The question for PbO2 (Pa-3) is at which biaxial strain in the (001) plane its in-plane stress reaches −1.9 GPa, within 0.2 GPa. We answer it with WC calculations in SIESTA. We can run the calculations at -1, -0.5, +0.5 and +1 % and at no other settings.

At −0.5 %, the first result is −1.0 GPa. So far the result is too high. We know that more stretching needs more tensile stress, so that points to −1 % as the next setting. It gives −1.9 GPa. Close enough to the target of −1.9 GPa, so we are done after two runs.